We search for the biaxial strain in the (0001) plane that brings the volume per atom of NiCu3 (R-3m) to 11.60 Å³ ± 0.01 Å³. All runs use CHGNet 0.3.0 in the chgnet package. The available settings are -1, -0.5, 0, +0.5 and +1 %. No other settings can be run.

We start at 0 %. The result is 11.52 Å³. The current result is too low. It is known that stretching a crystal usually gives it more volume. This points to +1 %, which gives 11.64 Å³.

From a straight line through the last two points, the target lies at about +0.67 %. The run at +0.5 % gives 11.58 Å³. Between +0.5 % and +1 % there is no further setting to try. Their results enclose 11.60 Å³, yet neither is within the tolerance. The closer one is +0.5 %, at 11.58 Å³. A linear estimate places the target near +0.67 %.